The task is to find the strain along [0001] under uniaxial stress at which the volume per atom of MoSe2 (R3m) reaches 20.05 Å³, within 0.03 Å³. Calculations with PET-OMat-S+D3(BJ) in UPET 0.3.1 answer this. Calculations are available only at -2, -1, 0, +1 and +2 %.

The starting point is 0 %. There the value is 19.71 Å³. A result that is too low calls for a change of setting. The change is chosen because stretching a crystal usually gives it more volume. +2 % is taken next. It yields 20.05 Å³. The target of 20.05 Å³ is reached within the tolerance. The search ends after two runs.